We ask at which biaxial strain in the (001) plane the volume per atom of TiSiGe (Fdd2) reaches 14.41 Å³, within 0.04 Å³. We answer this with PBEsol calculations in VASP 6.6.1. Calculations are available only at -1.6, -0.8, 0, +0.8 and +1.6 %.

We begin with -1.6 %, which gives 14.22 Å³.

The current result is too low. It is known that stretching a crystal usually gives it more volume. This points to -0.8 %, which yields 14.42 Å³. The search is complete after two runs, as this result lies within the tolerance.